Aim: the biaxial strain in the (001) plane that brings the mean nearest-neighbour distance of Nb (bcc) to 2.879 Å, within 0.001 Å. Method: PBE in CP2K. My calculations are restricted to the settings -1.5, -0.75, 0, +0.75 and +1.5 %, so I cannot evaluate any value in between.

At 0 %, the first calculation yields 2.872 Å.

The result so far is too low. Since stretching a crystal usually moves its atoms apart, I move to +1.5 %, which gives 2.884 Å.

The linear estimate from the last two runs is about +0.88 %. The closest setting is +0.75 %. It gives 2.879 Å.

This is close enough to 2.879 Å, so no further run is needed.